The aim was a density of 8.13 g/cm³ for Fe3Co2Ni (P2/m), with a tolerance of 0.02 g/cm³, reached by varying the biaxial strain in the (100) plane. All runs were done in LAMMPS at the MEAM level. Runs were available for -1, 0, +1 and +2 %, and only for these.

At 0 %, the starting point, the result was 8.21 g/cm³.
The result up to this point was too high, and stretching a crystal usually lowers its density. The search accordingly moved to +2 %, where the value was 8.02 g/cm³.
Taking a straight line through the previous two runs, the target lay at about +0.8 %. +1 % was the nearest setting available and gave 8.12 g/cm³.
With this the target of 8.13 g/cm³ was met within the tolerance, and the search stopped.